The search covers 13 crystals of space group Pmmm, with a volume per atom of 13.38 Å³, within 1.00 Å³, as the aim. One candidate at a time is calculated with PBE in VASP.

Already known for each candidate is the mean atomic mass, listed as follows.

| candidate | mean atomic mass (u) |
|---|---|
| ZrH4 | 19.05 |
| Mg2Si3N | 24.48 |
| In2SiS | 72.45 |
| NaC4 | 14.21 |
| B | 10.81 |
| TiH5 | 8.82 |
| Se | 78.97 |
| ZrB | 51.02 |
| Hf2H3 | 72.00 |
| Br | 79.90 |
| Cd2I3 | 121.10 |
| TiMo3Ge8 | 76.40 |
| Si3As2 | 46.82 |

For crystals of space group Pmmm, earlier results show that a higher mean atomic mass mostly goes with a larger volume per atom, and this guides the choice.

The first candidate is TiMo3Ge8, with a volume per atom of 15.59 Å³.

Too high. Moving to a lower mean atomic mass, the next candidate is Hf2H3 (72.00 u), which gives 14.43 Å³.

Since the result lies above the target, the next candidate should have a lower mean atomic mass. The choice is ZrB (51.02 u), giving 13.73 Å³.

This crystal is therefore the one sought, found after three runs.